# How the biaxial strain in the (0001) plane is chosen to give Mg3Zn2O5 (R-3m) a wanted minimum direct gap

In this example, the biaxial strain in the (0001) plane is sought at which the minimum direct gap of Mg3Zn2O5 (R-3m) reaches 2.318 eV, within 0.007 eV. The question is answered by calculations with PBE in the unnamed code. It should be kept in mind that runs are possible at -4.5, -3, -1.5 and 0 % and at no other settings.

At 0 %, the first run gives 2.259 eV. A value that is too low was found at the first setting, which lies at the edge of the available range. All remaining candidates are on one side of it. −3 % is therefore chosen, and the result is 2.373 eV.

If a straight line is drawn through the last two results, the target is reached at about −1.6 %. The run is made at the nearest available setting, −1.5 %, and gives 2.322 eV. The target is therefore met within the tolerance, and the search ends here after three runs.

For reference, every run made so far is given below, in order.

```
strain (%)  minimum direct gap (eV)
0                             2.259
−3                            2.373
−1.5                          2.322
```